Among 13 crystals of space group Pnnm, one with a maximum zone-centre phonon frequency without LO shift of 493.1 cm⁻¹ is sought, within 30.0 cm⁻¹. The maximum zone-centre phonon frequency without LO shift comes from PBEsol runs in VASP, one candidate after the other. The mean atomic mass of each candidate is already known:

| candidate | mean atomic mass (u) |
|---|---|
| AlGaCu2O4 | 36.0 |
| CoB4 | 20.4 |
| OsSb2 | 144.6 |
| CuAuSn2 | 124.5 |
| RhTe2 | 119.4 |
| Mg2C3 | 16.9 |
| FeTe2 | 103.7 |
| InS | 73.4 |
| MoTe2 | 117.0 |
| RuS2 | 55.1 |
| OsP2 | 84.1 |
| RuP2 | 54.3 |
| CuSe2 | 73.8 |

Among crystals of space group Pnnm, a higher mean atomic mass has mostly gone with a lower maximum zone-centre phonon frequency without LO shift in earlier results. The choice follows this trend.

The search starts with MoTe2, which gives 233.5 cm⁻¹. The result falls short of the target, so a crystal with a lower mean atomic mass follows. FeTe2, with 103.7 u, gives 277.6 cm⁻¹. A linear estimate from the last two results gives a mean atomic mass of about 38.7 u. The closest remaining candidate is AlGaCu2O4, with 36.0 u. It gives 773.3 cm⁻¹. The last two results, joined by a straight line, reach the target at a mean atomic mass of about 74.3 u. Of those left, CuSe2 (73.8 u) is closest. It gives 261.6 cm⁻¹. By a straight line through the two latest results, the target lies near a mean atomic mass of 56.7 u. RuS2, at 55.1 u, is nearest and gives 482.2 cm⁻¹. This is the crystal that was looked for, so the search ends.